This search looks for a band gap of 1.885 eV, within 0.200 eV, among 15 crystals of space group Cm that contain nitrogen, calculating one candidate at a time with LAK in VASP 6.6.1. All calculations use structures previously relaxed with PBEsol. Known mean atomic masses of the candidates:

| candidate | mean atomic mass (u) |
|---|---|
| Zr3HfTi2N4 | 60.4 |
| Ga3AsPN | 54.8 |
| Al3GaIn2N6 | 38.7 |
| Sc3Ga2InN6 | 39.4 |
| AlB6Sb3N4 | 36.7 |
| Sc2Al3In2N7 | 35.6 |
| Al2In2AsN3 | 50.1 |
| Ga2InBN4 | 40.1 |
| GaSb2N3 | 59.2 |
| HfTi2Nb3C3N3 | 52.6 |
| TiTa2Nb3N6 | 64.4 |
| Sc2Al2GaInN6 | 34.4 |
| Sc3AlGaInN6 | 35.9 |
| ScAl4GaN6 | 25.6 |
| Al4GaBN6 | 22.7 |

In earlier results for crystals of space group Cm that contain nitrogen, those with a higher mean atomic mass mostly have a smaller band gap. The choice of candidate follows this trend.

The first candidate is Al2In2AsN3, with a band gap of 0.000 eV.

Below the target. Next is Sc3AlGaInN6, whose mean atomic mass is lower at 35.9 u, giving 3.006 eV.

Drawing a straight line through the two latest points gives a mean atomic mass near 41.2 u, so Ga2InBN4 (40.1 u) is next. It gives 1.707 eV.

This is the crystal the search was looking for.